Our task is to find, among 13 crystals of space group Pn-3m, a crystal whose formation energy equals 0.1725 eV/atom within 0.0200 eV/atom. Calculations with PBEsol in GPAW 26.7.0 are carried out for one candidate at a time. The table below lists the volume per atom of the candidates, as obtained in earlier calculations.

\begin{tabular}{lr}
\hline
candidate & volume per atom (Å³) \\
\hline
Mg3P2 & 21.40 \\
Hg3P2 & 24.35 \\
Cd3As2 & 25.28 \\
Cd3Bi2 & 32.46 \\
Ag2O & 17.40 \\
Hg3Sb2 & 30.84 \\
Zn3P2 & 17.74 \\
Cu2O & 12.78 \\
Cd3P2 & 23.06 \\
Cd3Sb2 & 29.81 \\
MgCd3Ge2 & 22.19 \\
Zn3As2 & 19.91 \\
Zn3Sb2 & 24.17 \\
\hline
\end{tabular}

Earlier results for crystals of space group Pn-3m show that those with a larger volume per atom mostly have a higher formation energy as well. This guides the choice of the next candidate.

The search starts at Zn3P2, whose calculated formation energy is 0.0050 eV/atom.

Too low a value calls for a larger volume per atom. The next candidate is Mg3P2, at 21.40 Å³, and it yields -0.4768 eV/atom.

Contrary to the guide, the value for Mg3P2 departs from the target. The volume per atom does not account for everything, and the search is continued. Since the value is too low, the next candidate should have a larger volume per atom. We choose Cd3Bi2 (32.46 Å³), which gives 0.2257 eV/atom.

The last two results suggest, on a straight line, a volume per atom of about 31.62 Å³. We therefore calculate Hg3Sb2, whose volume per atom of 30.84 Å³ is the closest remaining, and obtain 0.2086 eV/atom.

Joining the last two results by a straight line, we expect the target at a volume per atom of roughly 27.42 Å³. Among the candidates left, Cd3As2 (25.28 Å³) is nearest, and its result is 0.1179 eV/atom.

Assuming a straight-line relation between the last two results, we arrive at a volume per atom of about 28.63 Å³. Taking Cd3Sb2, at 29.81 Å³ the nearest remaining, we find 0.1532 eV/atom.

This meets the requirement, and the search is complete after six runs.